The share of N replaced by C at which the lattice parameter c of TaNbVN3 (P-6) reaches 2.8120 Å, within 0.0060 Å, is sought. It is determined by calculations with PBEsol in VASP. Calculations are available only at the settings 0, 33.3, 66.7, 83.3 and 100 %.

The search is begun at 66.7 %, where 2.8712 Å is found.

As the result is too high and a single run does not indicate the direction, a second calculation is performed at 0 %, yielding 2.8111 Å. With 2.8111 Å at 0 %, the result lies within the tolerance, and the search ends after two runs.